Screening crystals that contain boron for a chosen value of band gap

The question is which of 13 crystals that contain boron has a band gap of 1.81 eV to within 0.20 eV. The band gap is obtained candidate by candidate from G0W0@PBE calculations in VASP 6.6.1. Before these calculations, the structures were relaxed with r2SCAN+rVV10, which is not the method used for the values themselves. The mean atomic mass is already known for every candidate and is listed below:

```
candidate          mean atomic mass (u)
GaBN2 (P3m1)                         27
InBN2 (P-62m)                        38
GaBN2 (P-6m2)                        27
BN (P6_3/mmc)                        12
BN (P-6m2)                           12
GaBN2 (Aem2)                         27
BN (R3m)                             12
AlBN2 (Amm2)                         16
AlB2N3 (Fmm2)                        15
GaBN2 (P-62m)                        27
GaBAsP (R3m)                         47
BAs (zinc blende)                    43
GaBN2 (Pmm2)                         27
```

Earlier results for crystals that contain boron show that those with a higher mean atomic mass mostly have a smaller band gap, and we use this to guide the choice of the next candidate.

We start with BN (R3m) and obtain a band gap of 5.71 eV. Since the result is above the target, we turn to a crystal with a higher mean atomic mass, namely BAs (43 u). It gives 1.77 eV. This is the crystal we were looking for, so the search ends here after two runs.